## Finding the thickness of a film with (10-10) faces that gives InP (wurtzite) a set band gap

For InP (wurtzite), we search for the thickness of a film with (10-10) faces that brings the band gap to 1.04 eV. A result within 0.04 eV counts as a match. The method is PBEsol, and the program is GPAW. Only the following settings are possible for the runs: 3.6, 7.2, 10.8 and 14.4 Å.

The first run is at 7.2 Å. It gives 1.18 eV. This is too high. One run does not show which way to go. So we make a second run at 14.4 Å. It gives 0.93 eV. The target lies between the results at 7.2 Å and 14.4 Å. So the next run is at 10.8 Å, between the two. It gives 1.03 eV. This is within the tolerance, and the search is finished.

Here are all the runs, from first to last.

```
thickness (Å),band gap (eV)
7.2,1.18
14.4,0.93
10.8,1.03
```